This part of the work searches over biaxial strain in the (001) plane for GaP (zinc blende) until its density matches 4.19 g/cm³ to within 0.01 g/cm³, using SCAN calculations in VASP 6.6.1. We can carry out the calculations at -2.4, -1.2, 0, +1.2 and +2.4 %, and at no other settings.

We started at 0 % and got 4.12 g/cm³. Our current value is too low, and stretching a crystal usually lowers its density. That tells us which side to search, so the next setting was -1.2 %, giving 4.19 g/cm³. With that inside the tolerance, we can stop. The search used two runs altogether.